At which biaxial strain in the (001) plane does the strain normal to the plane of Ca3SnO (Pm-3m) reach -0.39 %, within 0.08 %? We answer this with calculations using optB86b-vdW in VASP. Settings in between cannot be run. The allowed settings are -1.5, -0.75, +0.75 and +1.5 %.

We start at +1.5 %. The result is -0.77 %. The result so far is too low. We know that a crystal that is stretched in a plane usually gets thinner across it. So the next run uses -0.75 %. It gives 0.46 %. A straight line through the last two runs reaches the target at about +0.80 %. The nearest available setting is +0.75 %. It gives -0.40 %. This result matches -0.39 % within the tolerance. So the search is complete.